## Tuning the density of HfN (rock salt) by pressure

This memo reports a search for the pressure at which HfN (rock salt) has a density of 13.842 g/cm³, to within 0.010 g/cm³. All runs use SevenNet-0 in SevenNet 0.13.0. Runs are available only at 0, 1.5, 3 and 4.5 GPa.

At 0 GPa, the starting point, the result is 13.688 g/cm³.

The value so far is too low. Since pressure raises the density, the next run moves to 3 GPa, which gives 13.835 g/cm³. Since this is within tolerance, the search ends after two runs.